Band gap of Sc3InO6 (Cm) as a function of biaxial strain in the (010) plane

Target: a band gap of 3.34 eV (within 0.02 eV) for Sc3InO6 (Cm). The biaxial strain in the (010) plane is varied and each setting is calculated with PW91 in GPAW. Before these calculations, all structures had been relaxed with PBE. The entries for this crystal cover 0, +1.2, +2.4 and +3.6 % and no other settings.

The search begins at 0 % with a result of 3.46 eV.

A value above the target at the end of the range leaves only one direction open. The run with +2.4 % comes next and gives 3.24 eV.

The last two results, joined by a straight line, point to about +1.3 %. At +1.2 %, the nearest setting, the result is 3.35 eV.

With this run the target of 3.34 eV is reached within the tolerance, after three runs in all.